### Screening crystals with the rock-salt structure that contain hydrogen for a target density

Among 8 crystals with the rock-salt structure that contain hydrogen, we searched for one with a density of 2.81 g/cm³, within 0.30 g/cm³, calculating one candidate at a time with GPAW 26.7.0 at the PBEsol level.

The previously known mean atomic masses of the candidates are collected in the following table.

| candidate | mean atomic mass (u) |
|---|---|
| VH | 25.98 |
| NaH | 12.00 |
| PtH | 98.04 |
| CsH | 66.96 |
| CoH | 29.97 |
| KH | 20.05 |
| LiH | 3.97 |
| RbH | 43.24 |

For crystals with the rock-salt structure that contain hydrogen, earlier results indicate that the density is mostly higher where the mean atomic mass is higher. We use this to guide the choice.

1. The first candidate is LiH, with a calculated density of 0.82 g/cm³.
2. Being too low, this led us to a candidate with a higher mean atomic mass, namely KH (20.05 u), for which the calculation gives 1.54 g/cm³.
3. On a linear estimate, the target should be met at a mean atomic mass near 48.41 u. RbH, with a mean atomic mass of 43.24 u, is the nearest of the remaining crystals and gives 2.77 g/cm³.

This matches the target of 2.81 g/cm³ within the tolerance, so this crystal is the one in question.